The task is to find, among 10 crystals of three elements, one whose band gap equals 1.131 eV to within 0.100 eV. Candidates are calculated one after another with HSEsol, using VASP 6.6.1. Relaxation of the crystal structures preceded these calculations and was carried out with PBEsol.

The table below gives the known mean atomic mass of every candidate.

```
candidate        mean atomic mass (u)
Zn2PBr (P2)                        60
CuSbS2 (Pnma)                      62
NbCoO4 (C2/m)                      36
GeSb2S4 (I-4m2)                    63
Sb6Se5C5 (Cm)                      74
ScCuS2 (P3m1)                      43
Al3Sb2P (P3m1)                     59
Cd8Se5S3 (P2/m)                    87
Zn3SeS2 (R3m)                      57
LaNbO4 (P2/c)                      49
```

The choice of candidates is guided by a trend seen in earlier results for crystals of three elements, in which a higher mean atomic mass is mostly accompanied by a smaller band gap.

1. The first candidate is LaNbO4, whose band gap comes out as 4.871 eV.
2. With the value above the target, Sb6Se5C5 is chosen for its higher mean atomic mass of 74 u. Its result is 0.000 eV.
3. Linear estimation gives a mean atomic mass of about 68 u for the target. Among the candidates left, GeSb2S4 lies nearest at 63 u, and its result is 0.000 eV.
4. The result falls short of the target, and the search turns to a lower mean atomic mass. The choice is Zn3SeS2, at 57 u, which yields 2.697 eV.
5. The target should lie near a mean atomic mass of 60 u, by a straight line through the last two results. Zn2PBr has 60 u, the nearest value left. The calculation gives 1.187 eV.

This is the crystal the search was meant to find, and it took five runs to reach it.